The search looked for a density of states near the Fermi level of 0.44 states/eV per atom, within 0.01 states/eV per atom, among 10 crystals of space group Pmn2_1 that contain silicon. Each candidate was calculated in turn in VASP 6.6.1 at the r2SCAN+rVV10 level. The calculations used structures previously relaxed with r2SCAN.

The candidates are listed below with their known mean atomic mass.

```
candidate,mean atomic mass (u)
Pt2SiSn,134.24
TiCoSiGe,51.88
CoPtSiGe,88.68
NiPtSi2,77.49
PtIrSi2,110.87
HfPtSi2,107.44
PdIrSi2,88.70
PdPtSi2,89.42
NiIrSi2,76.77
CoIrSi2,76.83
```

In earlier results for crystals of space group Pmn2_1 that contain silicon, those with a higher mean atomic mass tended to have a lower density of states near the Fermi level. Candidates were chosen with this in mind.

For the first candidate, PtIrSi2, the result was 0.12 states/eV per atom.

A candidate with a lower mean atomic mass was needed because the result was too low. NiIrSi2, with 76.77 u, gave 0.16 states/eV per atom.

Too low. The search moved to a lower mean atomic mass and chose TiCoSiGe, at 51.88 u, which gave 0.51 states/eV per atom.

After three runs, the search ended without a match. The results so far and the rule that guided the search placed the mean atomic mass of the wanted crystal between 51.88 u and 76.77 u, but none of the untried candidates fell in that range. The closest result was that of TiCoSiGe, at 0.51 states/eV per atom.